Target: an ionisation energy of 4.70 eV, within 0.10 eV, among 8 films with (11-20) faces. Calculations run one candidate at a time, with LDA in SIESTA. Structures were relaxed beforehand with PBEsol.

Earlier calculations give the band gap of every candidate:

\begin{tabular}{lrrr}
\hline
candidate & crystal structure & film & band gap (eV) \\
\hline
Zn5Se2S3(11-20) & R3m & 5.8 Å & 2.8 \\
Y2ScInN4(11-20) & R3m & 6.7 Å & 1.1 \\
BaSrZnAs2(11-20) & P3m1 & 8.7 Å & 0.9 \\
Zn3SeS2(11-20) & R3m & 3.9 Å & 3.4 \\
Mg2TeS(11-20) & P3m1 & 10.7 Å & 2.4 \\
MgAlGaO4(11-20) & R3m & 7.9 Å & 2.5 \\
Pb2TeS(11-20) & R-3m & 4.4 Å & 1.4 \\
Na3LiS4(11-20) & P-6m2 & 4.3 Å & 1.6 \\
\hline
\end{tabular}

For films with (11-20) faces, earlier calculations found a higher ionisation energy mostly where the band gap is larger. The next candidate is picked on that basis. First candidate: Zn3SeS2(11-20), with an ionisation energy of 6.25 eV. Since the value is too high, Na3LiS4(11-20) is tried next for its smaller band gap of 1.6 eV. It gives 3.94 eV. A linear estimate from the last two results points to a band gap near 2.2 eV. The closest remaining candidate is Mg2TeS(11-20), at 2.4 eV, which gives 5.70 eV. Target 4.70 eV not reached. The rule behind the search and the results to date point to a band gap between 1.6 eV and 2.4 eV. No untried candidate lies there. The closest result came from Na3LiS4(11-20), with 3.94 eV.